# Determination of the pressure at which Mn3Ge (P6_3/mmc) attains a given mean nearest-neighbour distance

The question to be answered is at which pressure the mean nearest-neighbour distance of Mn3Ge (P6_3/mmc) reaches 2.449 Å, within 0.002 Å. It is answered by calculations with SOGGA in VASP 6.6.1. It is assumed that runs are possible at 0, 4, 8, 12 and 16 GPa and at no other settings.

At 0 GPa, the calculation yields 2.475 Å. It is known that pressure usually brings the atoms closer together. With the current value too high, the setting is therefore moved to 4 GPa, and 2.462 Å is obtained. If the last two points are joined by a straight line, the target is met at roughly 8.0 GPa. At 8 GPa, the nearest setting that can be used, the result is 2.450 Å. This value is accepted, as it lies within the tolerance of the target.